The question is which of 10 crystals that contain silver has a bulk modulus of 99.9 GPa, within 6.0 GPa. The bulk modulus is calculated with PET-OMat-S in UPET, one candidate at a time. Earlier calculations give the formation energy for each candidate, as shown below.

| candidate | formation energy (eV/atom) |
|---|---|
| Ni3Ag3Sn2 (P-4m2) | 0.00 |
| NiAgRu2 (P4/mmm) | 0.52 |
| ZnCuAgSnSe4 (C2) | -0.38 |
| Ag5Au4 (I4/mmm) | -0.06 |
| CuAgIr (P3m1) | 0.17 |
| In8Ni2AgAu (P422) | -0.07 |
| Ni2Ag3 (C2/m) | 0.18 |
| CoCuAg4Sn2 (Pm) | 0.11 |
| LiAgSe (P2_1) | -0.63 |
| Cd2CuAg3I8 (C2) | -0.52 |

Among crystals that contain silver, a higher formation energy has in earlier results mostly gone with a higher bulk modulus, which served as a guide in choosing the next candidate.

1. Starting with CuAgIr, the calculation gives a bulk modulus of 174.5 GPa.
2. The result lies above the target, and the search moves to a lower formation energy. For ZnCuAgSnSe4 (-0.38 eV/atom) the calculation yields 50.4 GPa.
3. According to a linear estimate, the target corresponds to a formation energy of about -0.16 eV/atom. The candidate closest to this among those left is In8Ni2AgAu (-0.07 eV/atom), with a result of 65.6 GPa.
4. Too low a value calls for a higher formation energy, so Ni3Ag3Sn2, with 0.00 eV/atom, follows and gives 114.2 GPa.
5. From the last two results, a linear estimate points to a formation energy of about -0.02 eV/atom. Among the crystals not yet calculated, Ag5Au4 lies nearest, at -0.06 eV/atom, and gives 107.7 GPa.

The search ended without a match. Taken together, the results and the rule that guided the search place the sought crystal at a formation energy between -0.07 eV/atom and -0.06 eV/atom, yet none of the remaining candidates falls within that interval. The closest value obtained was that of Ag5Au4, at 107.7 GPa.